This search covers 12 crystals of two elements. The target is a mean nearest-neighbour distance of 3.2074 Å, with a tolerance of 0.0400 Å, and I calculate the candidates singly with SevenNet-l3i5 in SevenNet.

For every candidate I already have the mean atomic mass, given in this table.

```
candidate,mean atomic mass (u)
AlPt (CsCl type),111.03
TiO2 (P6_222),26.62
ZnAg3 (P6_3/mmc),97.25
YF3 (ReO3 type),36.48
Ga2O3 (Cmcm),37.49
TiFe (CsCl type),51.86
TmCd (CsCl type),140.67
FePd (P4/mmm),81.13
Ta3S4 (P6_3/m),95.87
Ge3Sn (R3m),84.15
WP2 (C2/m),81.93
LaZn2 (Imma),89.89
```

Earlier results for crystals of two elements show that those with a higher mean atomic mass mostly have a larger mean nearest-neighbour distance, and I used this to guide my choice.

Starting with TiO2, I get 1.8236 Å for the mean nearest-neighbour distance. Since the result is too low, I moved to AlPt, whose mean atomic mass is higher at 111.03 u. The result is 2.6767 Å. The value is below the target. I therefore chose TmCd, with its higher mean atomic mass of 140.67 u, and got 3.2071 Å. This crystal is the one that matches the target of 3.2074 Å, so the search is complete.